# Search over biaxial strain in the (001) plane for a target mean nearest-neighbour distance in NbWO4 (Cmmm)

This section determines the biaxial strain in the (001) plane required for NbWO4 (Cmmm) to reach a mean nearest-neighbour distance of 2.0384 Å within 0.0020 Å. All runs were performed in VASP at the PBEsol level. Only the settings 0, +1.2, +2.4 and +3.6 % can be used for the runs.

Starting at 0 % gave 1.9915 Å. Because stretching a crystal usually moves its atoms apart, a result that is too low indicates on which side the next setting lies. +1.2 % was therefore run, giving 2.0075 Å. A straight line through the last two runs reaches the target at about +3.5 %. The nearest available setting, +3.6 %, gave 2.0394 Å. This lies within the tolerance, and the search was completed.